We search 9 crystals that contain palladium for one with a density of 17.5 g/cm³. A deviation of up to 0.3 g/cm³ is accepted. Each candidate is calculated in turn with PBEsol in Quantum ESPRESSO 7.5. For every candidate, the mean atomic mass is known beforehand. The following table gives it.

```json
[
  {"candidate": "Au3Pd", "structure": "Cu3Au type", "mean atomic mass (u)": 174.3},
  {"candidate": "PdPtTe4", "structure": "P2_1/c", "mean atomic mass (u)": 135.3},
  {"candidate": "NiPdSi", "structure": "P3m1", "mean atomic mass (u)": 64.4},
  {"candidate": "Mg3Pd", "structure": "Cu3Au type", "mean atomic mass (u)": 44.8},
  {"candidate": "FeNiPdPt", "structure": "Pmm2", "mean atomic mass (u)": 104.0},
  {"candidate": "CuPdO2", "structure": "R-3m", "mean atomic mass (u)": 50.5},
  {"candidate": "Mg3Pd2", "structure": "P-3m1", "mean atomic mass (u)": 57.2},
  {"candidate": "Co3Ni3Pd", "structure": "R3", "mean atomic mass (u)": 65.6},
  {"candidate": "Cs2PdPt2S4", "structure": "C2/m", "mean atomic mass (u)": 99.0}
]
```

Within crystals that contain palladium, crystals with a higher mean atomic mass mostly show a higher density. This comes from earlier results. It guides which candidate we try. The first crystal tried is Mg3Pd2. The result is 5.2 g/cm³. The value lies below the target. So the next candidate should have a higher mean atomic mass. We take PdPtTe4, whose mean atomic mass is 135.3 u. The result is 9.4 g/cm³. This result is too low. A crystal with a higher mean atomic mass is tried next. That is Au3Pd, with a mean atomic mass of 174.3 u. It gives 17.7 g/cm³. The result lies within the tolerance. So this is the crystal sought.